Among 10 films with (10-10) faces, we searched for one with a maximum atomic spin moment of 3.41 μB to within 0.10 μB. Each candidate was calculated in turn with LDA as implemented in VASP. The crystal structures had been relaxed beforehand with a different method, PBEsol. For each candidate, the density of states near the Fermi level has been calculated previously. The values are collected below.

| candidate | crystal structure | film | DOS within 0.2 eV of the Fermi level (states/eV per atom) |
|---|---|---|---|
| V3AsP2(10-10) | – | 8 Å, As at the surface | 1.02 |
| Ti2Cr2Sb3P(10-10) | – | 14 Å, P at the surface | 0.70 |
| MnPdGe(10-10) | – | 10 Å, Pd at the surface | 0.53 |
| CoPd(10-10) | – | 9 Å, Co at the surface | 1.68 |
| MnFeTe2(10-10) | P-3m1 | 10.6 Å | 0.84 |
| V3P2S(10-10) | – | 8 Å, S at the surface | 1.05 |
| FePd(10-10) | NiAs type | 9.3 Å | 0.87 |
| FeGe(10-10) | P6/mmm | 15.6 Å | 1.01 |
| MnSe(10-10) | NiAs type | 9.8 Å | 0.87 |
| Ti2Cr2BiSb3(10-10) | – | 14 Å, Bi at the surface | 0.63 |

The search is guided by a trend seen in earlier results for films with (10-10) faces. In these, a higher density of states near the Fermi level is mostly accompanied by a smaller maximum atomic spin moment. For the first candidate, FePd(10-10), the maximum atomic spin moment came out as 2.95 μB. Since the value was below the target, we chose a crystal with a lower density of states near the Fermi level. The choice was Ti2Cr2Sb3P(10-10), at 0.70 states/eV per atom, which gave 2.51 μB. With Ti2Cr2Sb3P(10-10), the result moved away from the target. This shows that the density of states near the Fermi level is not the whole story. To raise the result, the next candidate needed a lower density of states near the Fermi level. MnPdGe(10-10), with 0.53 states/eV per atom, gave 3.36 μB. It is therefore the crystal that was looked for. The search required three runs.